Among 10 crystals that contain antimony, a crystal with a band gap of 0.59 eV, within 0.02 eV, is sought. Candidates are calculated one after the other with PBE+D3(BJ) in CP2K. Relaxation of the crystal structures was carried out earlier with PBEsol. For all candidates, the mean atomic mass is known in advance. The values are given in the following table.

```
candidate            mean atomic mass (u)
In2AuSb2 (P2/c)                     134.0
GaIn3Sb4 (P3m1)                     112.7
CaCd2Sb2 (P-3m1)                    101.7
Ga4SbAs2P (P-42m)                    72.7
Hg4Sb (R-3m)                        184.8
Al2In3Sb4As (R3m)                    96.0
Al4SbAsP2 (R3m)                      45.8
GaInSbP (R3m)                        84.3
B4SbAs2P (P-42m)                     43.2
Na2SrCdSb2 (Pmc2_1)                  81.6
```

Earlier results for crystals that contain antimony show that those with a higher mean atomic mass mostly have a smaller band gap. This trend is used to guide the choice of candidates.

A first calculation was made for B4SbAs2P, giving 0.96 eV. The last result lies above the target, which points to a crystal with a higher mean atomic mass. Al2In3Sb4As, at 96.0 u, produces 0.00 eV. A linear estimate from the last two results places the target near a mean atomic mass of 63.6 u. The closest remaining candidate is Ga4SbAs2P, at 72.7 u, for which 0.17 eV was obtained. The value is too low. The search moves to a lower mean atomic mass. For Al4SbAsP2, with 45.8 u, the result is 0.33 eV. At this stage the search is considered complete, with no crystal found. The results so far, read together with the search rule, point to a mean atomic mass between 43.2 u and 45.8 u. No untried candidate is located in that range. Of all the results, the one for Al4SbAsP2 came closest, at 0.33 eV. The total effort amounted to four runs.